# Selecting crystals of space group Pm-3m by mean nearest-neighbour distance

Which of 13 crystals of space group Pm-3m has a mean nearest-neighbour distance of 3.231 Å, within 0.030 Å? The mean nearest-neighbour distance is calculated with PBE+D3(BJ) in CP2K 2026.2, one candidate at a time. Known values of mean atomic mass for all candidates:

| candidate | mean atomic mass (u) |
|---|---|
| Ba3BiN | 127 |
| Ba3PN | 91 |
| Na3LiCl4 | 27 |
| K3LiI4 | 79 |
| Bi | 209 |
| La3AlC | 91 |
| CsK3F4 | 41 |
| SrCd3O4 | 61 |
| Ba3SbN | 110 |
| Sr3PbO | 97 |
| Ca3PbO | 69 |
| Sr3SnO | 80 |
| K3IO | 52 |

Earlier results for crystals of space group Pm-3m show that those with a higher mean atomic mass mostly have a larger mean nearest-neighbour distance. This guides the choice of candidates.

For Ba3PN, the first candidate, the mean nearest-neighbour distance comes out at 2.933 Å.

To bring the value up, Ba3BiN is chosen for its higher mean atomic mass of 127 u. It yields 3.017 Å.

Too low. Next is Bi, whose mean atomic mass is higher at 209 u. Result: 3.247 Å.

This value matches the target of 3.231 Å within the tolerance, so the search ends with this crystal.